Using Quantum ESPRESSO and LDA, a series of runs was performed on AlIr (CsCl type) to locate the strain along [111] under uniaxial stress at which its density equals 14.02 g/cm³ within 0.01 g/cm³. Runs can be carried out at -3, -2, -1 and 0 % and at no other settings.

The first run, at 0 %, gives 13.88 g/cm³.

The result up to this point is too low. Given that stretching a crystal usually lowers its density, the setting −2 % is taken next, and it gives 14.02 g/cm³. This agrees with the target of 14.02 g/cm³ within the tolerance, and the search ends after two runs.